## Finding a crystal with a chosen shear modulus among crystals of space group I4/mmm

Target: a shear modulus of 42.17 GPa, within 1.00 GPa. Candidates: 9 crystals of space group I4/mmm. I calculate them one by one with WC, in SIESTA.

From previous calculations, the candidates have the following mean nearest-neighbour distances:

| candidate | mean nearest-neighbour distance (Å) |
|---|---|
| Y2AuO4 | 2.18 |
| BaAg2Se2 | 2.89 |
| Mg3Pb2As2O2 | 2.48 |
| Na | 3.62 |
| Ti2N2O | 1.88 |
| Cu5Ag3 | 2.66 |
| NbSi2 | 2.68 |
| BaAu2Se2 | 2.92 |
| BaCu2Se2 | 2.68 |

For crystals of space group I4/mmm, I know from earlier results that the shear modulus is mostly lower when the mean nearest-neighbour distance is larger. I pick candidates accordingly. BaCu2Se2 comes first. It gives 22.44 GPa. Too low a result was obtained, and the next candidate, Mg3Pb2As2O2, was picked for its smaller mean nearest-neighbour distance of 2.48 Å. Its result is 42.51 GPa. This crystal fits, which ends the search.